The in-plane stress of LiYO2 (P2_1/c) as a function of biaxial strain in the (001) plane

This brief looks for the biaxial strain in the (001) plane at which LiYO2 (P2_1/c) has an in-plane stress of -2.118 GPa, to within 0.400 GPa. The calculations use PBE and are run with Quantum ESPRESSO. For reference, the available settings are -2.4, -1.2, +1.2 and +2.4 %, and no others.

At -2.4 %, the first calculation yields -3.683 GPa. A value that is too low calls for a change of setting, and more stretching needs more tensile stress. The next choice is +1.2 %, with a result of 1.987 GPa. A straight line through the last two runs reaches the target at about -1.4 %. The nearest available setting is -1.2 %, which gives -1.873 GPa. The value is now close enough to -2.118 GPa, and the search ends after three runs.